# Screening films with (001) faces for a target ionisation energy

We have 12 films with (001) faces. We want one with an ionisation energy of 6.29 eV, give or take 0.10 eV. Each candidate is calculated in turn, using LAK in VASP. The structures used here were not relaxed with the same method. They had been relaxed with PBEsol first.

Before we start, here is the band gap of each candidate, taken from earlier calculations.

```
candidate       crystal structure                     film  band gap (eV)
Sr3Pb2S5(001)                   –  15 Å, Pb at the surface          1.754
NbSeBr(001)                 F-43m                   10.3 Å          0.558
AgO(001)                   I4_1/a                   11.5 Å          0.433
LiI(001)                rock salt                   11.8 Å          5.206
SrCO3(001)                   Pnma                   16.8 Å          4.439
KSbO2(001)                   C2/c                   11.5 Å          2.312
RbHfAgTe3(001)             P2_1/m                   10.0 Å          1.095
Li4NF(001)                 I4_1/a                    9.8 Å          0.939
PbTe(001)               rock salt                   16.1 Å          1.138
SiO2(001)                  rutile                    9.4 Å          3.335
MgWO4(001)                   P2/c                    4.9 Å          5.011
LiAlO2(001)              P4_12_12                    6.3 Å          4.409
```

We can use a trend seen in films with (001) faces. Those with a larger band gap mostly have a higher ionisation energy.

We start with Li4NF(001). The result is 2.57 eV. With the result below the target, the search moved to LiI(001), whose band gap is larger at 5.206 eV, and obtained 6.33 eV. This crystal is the one we were looking for.